## Finding a crystal with a given longitudinal speed of sound among crystals of space group P-4m2

This search goes through 12 crystals of space group P-4m2 to find one with a longitudinal speed of sound of 4.49 km/s, within 0.10 km/s. Candidates are calculated one by one with SevenNet-0, using SevenNet 0.13.0.

Before choosing, we collect what is already known. Earlier calculations provide the mean nearest-neighbour distance for each candidate:

\begin{tabular}{lr}
\hline
candidate & mean nearest-neighbour distance (Å) \\
\hline
La2FeMoSi2 & 2.66 \\
Th2BiPTe2 & 3.17 \\
In2SbAs & 2.75 \\
MgCdTe2 & 2.83 \\
SiSn3 & 2.70 \\
Nb5VNi2 & 2.55 \\
V5CrSi2 & 2.38 \\
ZnCuO2 & 1.99 \\
SiGe3 & 2.45 \\
Al2SbAs & 2.55 \\
Ga2SbAs & 2.56 \\
B2SbAs & 2.15 \\
\hline
\end{tabular}

Earlier results for crystals of space group P-4m2 show that those with a larger mean nearest-neighbour distance mostly have a lower longitudinal speed of sound. This rule guides the choice of the next candidate.

1. The first calculation is for In2SbAs and gives 3.28 km/s.
2. The value is short of the target, so a crystal with a smaller mean nearest-neighbour distance comes next. For SiGe3, with 2.45 Å, the result is 4.48 km/s.

The result lies within the tolerance around the target, which makes this crystal the answer to the search.